### Determination of the biaxial strain in the (0001) plane at which GaAlN2 (R-3m) attains a prescribed mean nearest-neighbour distance

The task is to find the biaxial strain in the (0001) plane at which the mean nearest-neighbour distance of GaAlN2 (R-3m) reaches 2.0660 Å, within 0.0020 Å. This is answered by calculations with PBEsol in VASP 6.6.1. Only the settings -2, -1, 0, +1 and +2 % are available for the runs.

The initial calculation at 0 % yields 2.0546 Å. The result so far is too low, and since stretching a crystal usually moves its atoms apart, the setting +2 % is the appropriate next step. It gives 2.0792 Å. Taking the last two runs and assuming a straight line, the target is expected near +0.9 %. The nearest possible setting is +1 %, and it gives 2.0669 Å. At +1 %, the value of 2.0669 Å meets the target of 2.0660 Å, and the search is complete after three runs.